At which pressure does the volume per atom of Sr2Tl2PN (Pmmm) come to 28.2 Å³, within 0.1 Å³? Calculations with PET-OMat-S in UPET give the answer. Calculations are available only at the following settings: 0, 0.5, 1 and 2 GPa.

We start at 0.5 GPa, which gives 28.7 Å³. At this point the result is too high. It is known that pressure lowers the volume per atom. The search therefore continues with 1 GPa, and the value becomes 28.3 Å³. This meets the target within the tolerance. In total the search took two runs.